We search for the strain along [010] under uniaxial stress that brings the volume per atom of Ga2AsP (Pmc2_1) to 22.48 Å³ ± 0.03 Å³, using PBE in VASP. No settings other than 0, +1.2, +2.4 and +3.6 % can be run.

Starting from 0 % gives 22.22 Å³. The search moves to +2.4 %, because the value is too low and stretching a crystal usually gives it more volume. The result there is 22.54 Å³. The target sits between the results for 0 % and +2.4 %. The intermediate setting +1.2 % gives 22.38 Å³. No setting meets the target. Adjacent settings +1.2 % and +2.4 % give results on either side of 22.48 Å³, neither within the tolerance. With 22.54 Å³, +2.4 % is the closer of the two. A linear estimate between them places the target at about +2.0 %.

The table gives every run in the order of execution.

```
strain (%)  volume per atom (Å³)
0                          22.22
2.4                        22.54
1.2                        22.38
```